Band gap of Zn5HgSe2S4 (Cm) as a function of share of Zn replaced by Mg

For Zn5HgSe2S4 (Cm), we look for the share of Zn replaced by Mg that brings the band gap to 1.381 eV, to within 0.030 eV, using r2SCAN+D4 calculations in the unnamed plane-wave code. The geometries come from an earlier relaxation with r2SCAN. The available settings are limited to 0, 20, 60, 80 and 100 %.

At 20 %, the first result is 1.535 eV. Since the result is above the target and one run cannot show the way, the next run is at 0 %. It comes out at 1.372 eV.

This is close enough to 1.381 eV, and the search ends. Interpolated between the runs, the precise target of 1.381 eV corresponds to about 1.1 %.